Goal: find one of 14 films with (11-20) faces with a surface energy of 2.360 J/m², within 0.100 J/m². Candidates are calculated one by one with PET-OMAD-S in UPET.

The following table gives the known mean nearest-neighbour distance of the candidates. All values are from earlier calculations.

| candidate | crystal structure | film | mean nearest-neighbour distance (Å) |
|---|---|---|---|
| TaPbSe2(11-20) | P-6m2 | 5.2 Å | 2.6307 |
| Zr2SN2(11-20) | P6_3/mmc | 7.1 Å | 2.1730 |
| CuPt(11-20) | R-3m | 5.5 Å | 2.5383 |
| PdPtTe2(11-20) | P-3m1 | 8.4 Å | 2.6848 |
| LuYO3(11-20) | P-3m1 | 7.2 Å | 2.1522 |
| HfWN2(11-20) | P-6m2 | 8.8 Å | 2.1075 |
| ScB2(11-20) | P6/mmm | 7.8 Å | 1.9624 |
| GaIn2Te2Se(11-20) | P3m1 | 6.3 Å | 2.7809 |
| GaP(11-20) | R-3m | 5.8 Å | 2.2606 |
| Zn4HgTe2Se3(11-20) | R3m | 4.2 Å | 2.4505 |
| Ga2InSbP2(11-20) | P3m1 | 8.1 Å | 2.4392 |
| Ta2Nb2C3(11-20) | R3m | 4.7 Å | 2.0778 |
| Si2GeC(11-20) | R3m | 6.9 Å | 2.0018 |
| AuPd(11-20) | R-3m | 9.9 Å | 2.7351 |

The choice follows a trend seen in earlier results for films with (11-20) faces. When the mean nearest-neighbour distance is larger, the surface energy is mostly lower. First we calculate GaP(11-20). The surface energy is 0.897 J/m². Below the target, so we move to a smaller mean nearest-neighbour distance. ScB2(11-20) has 1.9624 Å and gives 3.126 J/m². A straight line through the last two results points to a mean nearest-neighbour distance of about 2.0649 Å. So Ta2Nb2C3(11-20), with 2.0778 Å, is next. This gives 3.352 J/m². The result for Ta2Nb2C3(11-20) does not follow the rule of thumb. So mean nearest-neighbour distance does not explain everything. The search continues. With the last result too high, Zr2SN2(11-20) is chosen next for its larger mean nearest-neighbour distance of 2.1730 Å. Its calculation gives 1.596 J/m². A linear estimate from the last two results gives a mean nearest-neighbour distance of about 2.1316 Å. The closest remaining candidate is LuYO3(11-20), at 2.1522 Å. The result is 1.272 J/m². LuYO3(11-20) goes the wrong way. The mean nearest-neighbour distance alone does not decide the result. We continue. As the last result was too low, the search moved to a smaller mean nearest-neighbour distance and took HfWN2(11-20) (2.1075 Å), giving 2.401 J/m². This crystal meets the target of 2.360 J/m². The search ends here.